The question here is at which pressure the volume per atom of Si5Ge2Sn (P3m1) reaches 21.3 Å³, within 0.1 Å³. Calculations with r2SCAN in VASP answer it. Since the calculations can only be done at 0, 2, 4 and 6 GPa, the question really comes down to which of these settings gets closest.

A first run at 0 GPa gives 22.3 Å³. The current result is too high, and pressure lowers the volume per atom. Putting those two together, the next setting to try was 2 GPa. It gave 21.8 Å³.

A linear estimate from the last two runs suggests 4.0 GPa. I ran the nearest available setting, 4 GPa, and got 21.3 Å³. Since this is within the tolerance, the search is finished, with three runs in total.